## Tuning the volume per atom of Si2GeO6 (C2) by biaxial strain in the (010) plane

The question addressed here is at which biaxial strain in the (010) plane the volume per atom of Si2GeO6 (C2) comes to 14.20 Å³ within 0.04 Å³. Calculations with rigid-ion Morse in LAMMPS provide the answer. Runs can be carried out at -1.6, -0.8, 0, +0.8 and +1.6 %, and at no other setting.

At 0 %, the initial run gives 13.74 Å³. Physical reasoning fixes the next step. The present value is too low, and stretching a crystal usually gives it more volume, so the search continues with +0.8 %, giving 13.97 Å³. A linear estimate from the last two results places the target near +1.60 %. The closest setting available, +1.6 %, yields 14.20 Å³. With the result inside the tolerance, the search is complete after three runs.